### Search among crystals that contain indium for a target elastic constant C44

The search covers 9 crystals that contain indium. Elastic constant C44 is calculated successively with r2SCAN+rVV10 in VASP until a value within 2.0 GPa of 8.8 GPa is found. The formation energy of each candidate is known from earlier calculations:

```
candidate           formation energy (eV/atom)
InN (zinc blende)                       -0.166
InAs (wurtzite)                         -0.351
InBSbP (R3m)                             0.039
InSb (zinc blende)                      -0.202
InSb (wurtzite)                         -0.192
InN (wurtzite)                          -0.179
InAlSb2 (P-4m2)                         -0.205
InGeTe3 (P-31m)                         -0.263
InSiTe3 (P-31m)                         -0.293
```

Earlier results for crystals that contain indium show that those with a higher formation energy mostly have a higher elastic constant C44. This guides the choice of candidates.

InN (zinc blende) is calculated first. Result: 82.7 GPa. The result exceeds the target. The next choice, InSiTe3, has a lower formation energy of -0.293 eV/atom and gives 8.3 GPa. This is the crystal being searched for, and the search ends.